The minimum direct gap of Si5Ge (Pm) is to be brought to 1.185 eV, within 0.007 eV, by choosing the shear strain between [010] and [001]. HSE06@PBE calculations in GPAW 26.7.0 are used. The crystal structures had been relaxed with PBEsol before these calculations. Runs can be made at 0, +1.2, +2.4 and +3.6 % only.

The search starts at 0 %. This gives 1.216 eV. A result that is too high at an extreme setting leaves settings on one side only. The search therefore continued with +1.2 %. This run gave 1.182 eV. The result lies within the tolerance. No further runs were needed.